Finding the pressure that gives WMoO6 (P4/nmm) a chosen mean nearest-neighbour distance

The aim here is to find the pressure at which the mean nearest-neighbour distance of WMoO6 (P4/nmm) reaches 1.7925 Å, to within 0.0010 Å. This was done with calculations using PET-MAD-S 1.6 in UPET 0.3.1. Only a fixed set of settings was available for the calculations, namely 0, 2.5, 5 and 10 GPa, so the answer has to be one of these.

I started at 2.5 GPa, which gives 1.7986 Å.

It is known that pressure usually brings the atoms closer together. As the result up to this point was too high, this pointed towards 10 GPa, which gave 1.7889 Å.

The last two runs, joined by a straight line, point to about 7.2 GPa. At 5 GPa, the closest setting to that, the value is 1.7955 Å.

None of the available settings met the tolerance. The target, 1.7925 Å, lies between the results for 5 GPa and 10 GPa, two neighbouring settings, and 5 GPa comes closest with 1.7955 Å. Drawing a straight line between the two results gives an estimate of about 7.3 GPa for the target.

The runs are set out below in the order they were done.

| pressure (GPa) | mean nearest-neighbour distance (Å) |
|---|---|
| 2.5 | 1.7986 |
| 10 | 1.7889 |
| 5 | 1.7955 |